### Tuning the density of Si2GeC (I-42d) through the biaxial strain in the (001) plane

To find the biaxial strain in the (001) plane at which Si2GeC (I-42d) attains a density of 4.10 g/cm³, within 0.01 g/cm³, we performed a series of LDA calculations with CP2K. Since runs are possible only at -1, 0, +1 and +2 %, the answer is restricted to these values.

The search started from 0 %, which gives a value of 4.05 g/cm³.

It is known that stretching a crystal usually lowers its density. As the current result was too low, this pointed to −1 % as the next setting, and the run there gave 4.10 g/cm³. This is close enough to the target of 4.10 g/cm³ to fall within the tolerance, which ended the search.